**Finding the biaxial strain in the (10-10) plane that gives MgZn3CdO5 (R3m) a chosen in-plane stress**

My aim was to find the biaxial strain in the (10-10) plane for which the in-plane stress of MgZn3CdO5 (R3m) comes to -2.375 GPa with an accuracy of 0.500 GPa. I did this with PBE in VASP. The settings available to me were -3, -1.5, +1.5 and +3 %, and no others.

At +1.5 %, where I began, the value came out as 2.544 GPa. Because more stretching needs more tensile stress, and my value was too high, I tried -1.5 % next and obtained -2.592 GPa. That is close enough to the target of -2.375 GPa, and the search ended after two runs.